At which biaxial strain in the (001) plane does the mean nearest-neighbour distance of Zr2Hf5C7 (I4/mmm) reach 2.290 Å, within 0.003 Å? We answer this with PET-OMAD-S calculations in UPET 0.3.1. Runs can be performed at -3, -2, -1 and 0 %, but not at any intermediate setting.

At 0 %, the first result is 2.305 Å.

So far the value is too high. We know that stretching a crystal usually moves its atoms apart, so the search continues with -1 % and obtains 2.291 Å. The result falls within the tolerance, and no further runs are needed.